Among 15 crystals of four elements, we seek one whose minimum direct gap is 1.732 eV within 0.090 eV, calculating candidates one by one with revPBE in Elk. Before these calculations, the geometries were relaxed with PBE. The search can draw on the mean atomic mass, which is known for every candidate:

| candidate | mean atomic mass (u) |
|---|---|
| YGaPbO4 (I4mm) | 61.40 |
| CsNaTa2O6 (P4/mmm) | 61.38 |
| NaLaSO (P4/nmm) | 52.49 |
| ZnPbSeS (Pmm2) | 95.90 |
| MgCd2SnO4 (Pmm2) | 53.98 |
| KNaTa2O6 (P4/mmm) | 52.00 |
| YSc2AlN4 (C2/m) | 32.73 |
| Sc2SnPbO6 (R-3) | 51.18 |
| CaYGaO4 (I4mm) | 37.53 |
| Ti2SnPbO6 (R-3) | 51.76 |
| La2SnPbO6 (R-3) | 69.97 |
| ZnCdSeS (Pmm2) | 72.21 |
| CsBa2AsCl2 (P-6m2) | 92.23 |
| Al2GaSb2As (P3m1) | 73.69 |
| KNa2PS4 (I-42m) | 30.54 |

The choice is guided by earlier results for crystals of four elements: in these, a higher mean atomic mass mostly comes with a smaller minimum direct gap. CaYGaO4 comes first and gives 4.344 eV. The value is too high, which points to a higher mean atomic mass. The next candidate, CsBa2AsCl2 at 92.23 u, gives 1.268 eV. The value is too low, which points to a lower mean atomic mass. The next candidate, Al2GaSb2As at 73.69 u, gives 0.390 eV. Contrary to the rule of thumb, Al2GaSb2As takes the value further from the target, which shows that the mean atomic mass alone does not decide it. The search goes on. Since the result falls short of the target, the next choice is Sc2SnPbO6, whose mean atomic mass of 51.18 u is lower. It yields 3.344 eV. From a linear estimate, the target should correspond to a mean atomic mass of about 63.46 u. Next is YGaPbO4, whose mean atomic mass of 61.40 u is nearest to that, giving 1.669 eV. This crystal is the one sought, which ends the search after five runs.